There are 11 crystals that contain aluminium to choose from. We look for one with a formation energy of −0.41 eV/atom, within 0.10 eV/atom. The formation energy is calculated with MACE-MPA-0 in MACE, one candidate at a time. The volume per atom of each candidate was calculated earlier. The next table gives these values.

| candidate | structure | volume per atom (Å³) |
|---|---|---|
| ZrAl3 | Cu3Au type | 17.15 |
| YAlO3 | R3m | 10.30 |
| TiAl2GaO6 | R3 | 9.54 |
| TiAl2BiO6 | R3 | 10.72 |
| AlInSn2O6 | R3 | 12.76 |
| Cr2AlB2 | Cmmm | 9.47 |
| YAl3N4 | Pm | 12.43 |
| AlBO3 | R-3c | 8.25 |
| AlNi2AgTe4 | I-42m | 27.30 |
| ZnAlGa3CdO8 | Cm | 11.07 |
| LiAlPb2O6 | P-31m | 11.86 |

For crystals that contain aluminium, earlier results link two properties. A larger volume per atom mostly comes with a higher formation energy. We pick candidates with this in mind.

The first calculation is for TiAl2BiO6. It gives −2.54 eV/atom.

We are below the target. Next is ZrAl3, with a larger volume per atom of 17.15 Å³. Its result is −0.47 eV/atom.

This is the crystal we were looking for. The search stops here.